**Finding a crystal with a set refractive index at 193 nm among crystals that contain aluminium**

Out of 13 crystals that contain aluminium, we wanted the one whose refractive index at 193 nm is 0.797, give or take 0.060. Each candidate was calculated in turn with PBEsol, using VASP 6.6.1. We already have the band gap of each candidate from previous calculations. They are:

```
candidate     structure  band gap (eV)
AlGa4In3Sb8          Pm            0.0
ScAl2Ag3O6         C2/m            1.7
AlAuO2              R3m            0.0
NaAl2Ag3B2S8         C2            2.1
TiAlCu6            Pmm2            0.0
La2AlInO6           R-3            4.1
AlGaCu2Se4          I-4            0.5
TaAlSn2O6         Fm-3m            1.8
AlInTe2          I4/mcm            0.0
AlGa4In3N8           Pm            0.8
NaAlAgBS4           I-4            2.2
Al6As5N            P31m            0.7
LaLuAl2O6         P-3m1            3.2
```

A helpful pattern from earlier work on crystals that contain aluminium is that those with a larger band gap mostly have a higher refractive index at 193 nm. We can use that to decide which candidate to try.

The first candidate is NaAlAgBS4, and its refractive index at 193 nm comes out at 2.421. This is more than the target, which points toward a smaller band gap. AlGa4In3Sb8, with 0.0 eV, gives 0.829. This is close enough to the target of 0.797, so the search ends here, after two runs.